## Identifying a crystal with a specified formation energy among crystals that contain palladium

Calculations with PBE+U in VASP were used to find which of 12 crystals that contain palladium has a formation energy of -1.257 eV/atom, within 0.080 eV/atom. We calculated one candidate at a time.

The table below gives the known mean atomic mass for each candidate.

\begin{tabular}{lrr}
\hline
candidate & structure & mean atomic mass (u) \\
\hline
CrAgPdF6 & P-31c & 42.3 \\
Eu3Pd4Si2Ge2 & Immm & 98.5 \\
MnPdPt2O6 & Cmmm & 64.8 \\
Eu3BePd8 & P6\_3/mmc & 109.7 \\
Li2FePdF7 & Imma & 28.1 \\
Gd2In16Pd4Pt3 & Cmmm & 126.5 \\
Eu3Cd8Pd4 & Fm-3m & 118.7 \\
Sr3CrPdO6 & C2/c & 47.0 \\
Cs4MnPd3F12 & R-3m & 56.7 \\
ZnCr4PdO8 & F-43m & 36.3 \\
Na3NiPdO4 & Cmcm & 33.1 \\
GdPd3P & P4/nmm & 101.5 \\
\hline
\end{tabular}

For crystals that contain palladium, earlier results indicate that the formation energy is mostly higher where the mean atomic mass is higher. The choice of candidates follows this trend.

For the first candidate, CrAgPdF6, the formation energy came out as -2.049 eV/atom. The value was too low. The next candidate, MnPdPt2O6, has a higher mean atomic mass of 64.8 u, and it gave -1.234 eV/atom. It is therefore the crystal that was looked for. The search required two runs.